Aim: among 11 crystals of space group I-4, find one with a formation energy of −2.1073 eV/atom, within 0.1000 eV/atom. Candidates are calculated one by one with PBE in VASP 6.6.1.

Earlier calculations already provide the volumes per atom of the candidates, shown here:

```
candidate   volume per atom (Å³)
Ga5Sb4As                    28.7
GaPO4                       15.6
Ag2SnPbSe4                  31.4
Co2NiAs                     12.0
Cr2NiP                      11.3
BaCaTiSnO6                  13.1
PtWS4                       27.5
SnCO4                       13.1
Hf2SiGeO8                   10.3
GaPSe4                      27.9
InTlCu2Se4                  26.1
```

Since a larger volume per atom has mostly meant a higher formation energy for crystals of space group I-4 in earlier results, the next candidate is picked by its volume per atom.

Starting with Ag2SnPbSe4, the calculated formation energy is −0.2790 eV/atom. To come down, the next choice is GaPO4, whose volume per atom of 15.6 Å³ is smaller. It gives −2.1343 eV/atom. This is the crystal that was wanted, and the search ends.